Among 9 films that contain cadmium, one was sought whose ionisation energy came to 5.494 eV, to within 0.030 eV. The candidates were calculated one by one with PBE, using the unnamed code. Values of the mean nearest-neighbour distance, known for each candidate from earlier work, are given in the table below.

```
candidate           crystal structure                     film  mean nearest-neighbour distance (Å)
V2Cd2O7(110)                     C2/m                    5.5 Å                               1.8077
MgZn3CdGeO6(10-10)                  –  10 Å, Ge at the surface                               1.9769
MgZnCdO3(11-20)                  P3m1                    7.8 Å                               1.9540
CdPbTe2(10-10)                   R-3m                    7.8 Å                               2.9169
Cd2TeSe(11-20)                    R3m                    4.5 Å                               2.6549
Cd2Hg2Te3Se(11-20)                R3m                    4.6 Å                               2.7261
CdPbSeS(11-20)                    R3m                   10.6 Å                               2.5946
Cd5Te4Se(11-20)                   R3m                    4.6 Å                               2.7314
CdSe(11-20)                 NiAs type                    8.1 Å                               2.7744
```

For films that contain cadmium, earlier work had found that the ionisation energy tended to be lower when the mean nearest-neighbour distance was larger. This served as a guide in choosing candidates. The search began with Cd2TeSe(11-20), which gave 5.582 eV. This was too high, so a crystal with a larger mean nearest-neighbour distance was taken next: Cd5Te4Se(11-20), whose mean nearest-neighbour distance was 2.7314 Å. It gave 5.475 eV. This crystal matched the target, and the search was complete after two runs.